Locating a desired value of volume per atom among crystals that contain phosphorus

Which of 11 crystals that contain phosphorus comes to a volume per atom of 15.4 Å³, within 0.5 Å³, was determined through successive PBE calculations in VASP, one candidate per run. Each candidate's mean atomic mass, which is known in advance, appears in the following table.

```
candidate         mean atomic mass (u)
AlP5 (P-6m2)                     30.31
B3P2 (Fmmm)                      18.88
WP (CsCl type)                  107.41
Sn4P (I4/m)                     101.16
GeP3 (P4/mmm)                    41.39
P4C (Im-3m)                      27.18
Al2GaP2 (P4/mmm)                 37.13
SbP (CsCl type)                  76.37
Ga2SbP3 (P4/mmm)                 59.02
Sr5P2 (Immm)                     71.44
Na2ReP2 (I4/mmm)                 58.83
```

For crystals that contain phosphorus, earlier calculations indicate that the volume per atom is mostly larger where the mean atomic mass is higher. The search made use of this.

For Sn4P, the first crystal calculated, the volume per atom is 25.5 Å³. Since the value exceeds the target, the next candidate is Na2ReP2, whose mean atomic mass is lower at 58.83 u. Its result is 15.6 Å³. Its result meets the target of 15.4 Å³ within the tolerance, which identifies it as the crystal sought.